**Finding a crystal of a chosen density of states near the Fermi level among crystals that contain germanium**

Which of 12 crystals that contain germanium has a density of states near the Fermi level of 0.425 states/eV per atom, within 0.010 states/eV per atom? Candidates are calculated one after another with SCAN, run in GPAW. A separate rev-vdW-DF2 relaxation preceded these calculations.

Each candidate's mean atomic mass is known from the start. The values are as follows.

```
candidate    structure  mean atomic mass (u)
Ga2Ge2Te5        P-3m1                 102.5
Si3Ge2PbC2        P3m1                  57.6
Si3Ge2Sn2C3       P3m1                  50.3
GePb4C3           Pmm2                 117.2
Mn2Ge2TeSe3         Pm                  77.5
Ba2Ge2Se3S3       C2/m                  75.3
Si4GeC3           Pmm2                  27.6
GeSe2        CdI2 type                  76.9
GeSn4C3           Pmm2                  72.9
AuGe2SbTe5        P3m1                 122.4
Ge2Sn2Pb3C3       P3m1                 104.0
Ge2Pb2Se3S3       C2/m                  89.3
```

Among crystals that contain germanium, a higher mean atomic mass has mostly gone with a higher density of states near the Fermi level in earlier results. The choice is guided by this.

Si3Ge2Sn2C3 is calculated first. Its density of states near the Fermi level comes out as 0.194 states/eV per atom. Too low. Next comes Ge2Pb2Se3S3, whose mean atomic mass is higher (89.3 u). Result: 0.372 states/eV per atom. A linear estimate from the last two results places the target near a mean atomic mass of 100.9 u. The closest remaining candidate, Ga2Ge2Te5 at 102.5 u, gives 0.354 states/eV per atom. Against the rule of thumb, Ga2Ge2Te5 moved the result away from the target. Clearly the mean atomic mass is not the only factor, and the search goes on. Since the last value falls short of the target, a candidate with a higher mean atomic mass is chosen. GePb4C3 (117.2 u) gives 0.425 states/eV per atom. With this, a crystal matching the target of 0.425 states/eV per atom is identified. The search ends here.